Finding the biaxial strain in the (0001) plane that gives ScGaIn2O6 (R3) a chosen strain normal to the plane

We ask at which biaxial strain in the (0001) plane the strain normal to the plane of ScGaIn2O6 (R3) reaches 1.7 %, within 0.3 %, and answer with PBEsol calculations in SIESTA 5.4.2. Runs are available at -3, -1.5, +1.5 and +3 % and at no other setting, so the answer must be one of these.

The first run, at +3 %, gives −2.8 %.

So far the result is too low. We know that a crystal that is stretched in a plane usually gets thinner across it. This points us to −1.5 %, and the run there gives 1.5 %.

That value lies close enough to the target, 1.7 %, and we stop after two runs.